Setting the maximum zone-centre phonon frequency without LO shift of LiScCoH5 (P4/nmm) by adjusting the biaxial strain in the (001) plane

The aim is to find the biaxial strain in the (001) plane giving LiScCoH5 (P4/nmm) a maximum zone-centre phonon frequency without LO shift of 1766.2 cm⁻¹, accurate to 4.0 cm⁻¹. Each run is a PBE calculation in VASP. Any answer must be taken from the settings that can actually be run, which are -3, -1.5, 0, +1.5 and +3 %.

The search begins with a run at -3 %, giving 1839.5 cm⁻¹.

The first run used the setting at one end of the range, and its value came out too high. That leaves only the settings on one side, so -1.5 % is tried next. It gives 1819.1 cm⁻¹.

On a straight line through the two most recent points, the target would be met at about +2.4 %. The closest available setting, +3 %, gives 1766.2 cm⁻¹.

The result lies within the tolerance, which ends the search after three runs.

The runs mentioned on this page are tabulated below in the sequence they were done.

<table>
<tr><th>strain (%)</th><th>max. phonon at Γ, no LO shift (cm⁻¹)</th></tr>
<tr><td>-3</td><td>1839.5</td></tr>
<tr><td>-1.5</td><td>1819.1</td></tr>
<tr><td>3</td><td>1766.2</td></tr>
</table>